Which biaxial strain in the (001) plane brings the mean nearest-neighbour distance of Sr2TiNbO6 (P4/mmm) to 2.128 Å, within 0.002 Å? Calculations with PBEsol in VASP can answer this. Runs are possible at -1, -0.5, 0, +0.5 and +1 % and at no other settings.

At -1 %, the calculation gives 2.123 Å.

Because stretching a crystal usually moves its atoms apart, and the current value is too low, the appropriate next step is -0.5 %. The run there gives 2.131 Å. Between -1 % and -0.5 %, two adjacent settings, the result passes the target of 2.128 Å, but neither lies within the tolerance. The search therefore concludes without a match. The nearest result is that of -0.5 %, at 2.131 Å, and a straight line between the two results suggests the target would be reached at approximately -0.69 %.